**Al (hcp): setting the volume per atom by biaxial strain in the (0001) plane**

The question is which biaxial strain in the (0001) plane brings the volume per atom of Al (hcp) to 16.17 Å³, within 0.02 Å³. Calculations with MEAM in LAMMPS answer it. The available settings are -2.4, -1.6, -0.8 and 0 %. No others can be run.

At 0 %, the first result is 16.66 Å³. The value so far is too high. It is known that stretching a crystal usually gives it more volume. This points to -0.8 %. The run there gave 16.50 Å³. Fitting a straight line to the last two points puts the target at about -2.45 %. The run at -2.4 %, the nearest option, gives 16.17 Å³. This is within the tolerance. The search ends.